## Matching a wanted band gap within crystals of space group Cm

Which of these 11 crystals of space group Cm comes to a band gap of 1.40 eV, within 0.10 eV? Each is calculated in turn with PBEsol using Quantum ESPRESSO 7.5. Known from earlier work, the formation energy of each candidate is shown below.

\begin{tabular}{lr}
\hline
candidate & formation energy (eV/atom) \\
\hline
Sc2SiSnO7 & -2.85 \\
Al2In2As3P & -0.32 \\
Zn2Cd3S5 & -0.69 \\
Hg4TeSe2S & -0.16 \\
Al5GaP4N2 & -0.60 \\
La2ScAlO6 & -3.36 \\
Si5GePb2 & 0.29 \\
ScAl2InS6 & -1.13 \\
CoNi2RuSi8 & -0.48 \\
Al5In3Sb4As2P2 & -0.19 \\
AlIn5N6 & -0.25 \\
\hline
\end{tabular}

For crystals of space group Cm, previous calculations show a trend: as the formation energy rises, the band gap mostly falls. A higher formation energy therefore suggests a smaller band gap.

Starting with Al5GaP4N2, we obtain a band gap of 0.15 eV. Too low. The next candidate should have a lower formation energy, so we take Zn2Cd3S5 (−0.69 eV/atom). Its result is 1.26 eV. This is too low, so a crystal with a lower formation energy is next: ScAl2InS6, with −1.13 eV/atom. It gives 1.41 eV. This result lies within the tolerance, which identifies the crystal being searched for.